### A target Young's modulus among crystals of space group R3m that contain tungsten

One at a time, 11 crystals of space group R3m that contain tungsten are calculated with PET-OMat-S in UPET until one has a Young's modulus of 276.99 GPa, within 5.00 GPa. Each candidate has a known formation energy from earlier calculations. They are as follows.

```
candidate  formation energy (eV/atom)
ZrWMoC2                         -0.24
HfWMoC2                         -0.27
HfVWC2                          -0.45
TaWN                            -0.43
TiWMoC2                         -0.28
Ta3Co7W3                        -0.15
Nb3Co7W3                        -0.10
Ta3V8W                          -0.12
Nb2Co9W                         -0.14
TiNbWC2                         -0.50
CrWMoC2                          0.03
```

Earlier results suggest a rule for crystals of space group R3m that contain tungsten. Those with a higher formation energy mostly show a lower Young's modulus, and the next candidate is picked accordingly.

1. Nb2Co9W is calculated first and gives 299.35 GPa.
2. That is too high, so next comes a crystal with a higher formation energy: Nb3Co7W3, at -0.10 eV/atom. It gives 274.61 GPa.

Having found the crystal that meets the target, the search stops after two runs.